Search over biaxial strain in the (001) plane for a wanted density of AlSb (zinc blende)

This search looked for the biaxial strain in the (001) plane that brought the density of AlSb (zinc blende) to 4.42 g/cm³, with a tolerance of 0.01 g/cm³, using r2SCAN+rVV10 in VASP. The workflow allowed runs at -4.5, -3, -1.5 and 0 % and at no other settings.

At 0 %, the first run gave 4.21 g/cm³. The run left the value too low. As stretching a crystal usually lowers its density, the setting was moved to -3 %, and the result was 4.35 g/cm³. Following a straight line through the last two points, the target was expected at about -4.5 %. The next run, at -4.5 %, gave 4.43 g/cm³. This met the tolerance, and no further runs were needed. In total, three runs were made.